### Search over biaxial strain in the (001) plane for a target band gap of Mg2Si (antifluorite)

It is to be determined at which biaxial strain in the (001) plane the band gap of Mg2Si (antifluorite) is 0.300 eV, with a tolerance of 0.007 eV. r2SCAN calculations in VASP are used for this. For this question, results can be obtained at -2.25, -1.5, -0.75 and 0 % only.

A first run was made at 0 %, giving 0.441 eV. As the value from the first run, made at the edge of the available settings, was too high, only settings on one side are left to be considered. The run with -1.5 % gives 0.348 eV. Drawing a straight line through the last two results gives about -2.27 % for the target. At -2.25 %, the nearest setting available, 0.299 eV was found. The result lies within the tolerance of the target, and no further runs are made. In total, three runs were required.